Calculations with PBE in VASP are used to find a suitable thickness of a film with (111) faces for Ni (fcc). The target is a mean nearest-neighbour distance of 2.476 Å. The tolerance is 0.001 Å. Runs are possible only at the following settings: 4.1, 10.2, 16.2 and 22.3 Å.

Run one uses 4.1 Å. It yields 2.443 Å. With 10.2 Å, the second run gives 2.470 Å. It is chosen because the first run, made at the end of the range, gave a value that is too low. Only one side of the range was left to search. More change in the same direction is needed. The next run uses 16.2 Å. It yields 2.476 Å. This meets the tolerance. The workflow ends the search.